Using VASP with PBE, a series of runs is made to locate the pressure at which the lattice parameter a of Ge4TeSeS2 (I-4m2) matches 5.6214 Å to within 0.0100 Å. Runs may be carried out at 0, 2, 4 and 8 GPa, and at no other settings.

The first run, at 0 GPa, gives 5.6770 Å. The value so far is too high. Since pressure usually shortens the lattice parameters, the next setting lies on the side this indicates, and 4 GPa gives 5.5592 Å. A straight line through the last two runs reaches the target at about 1.9 GPa. The nearest available setting is 2 GPa, which gives 5.6145 Å. This is within tolerance of the target, so the search ends here.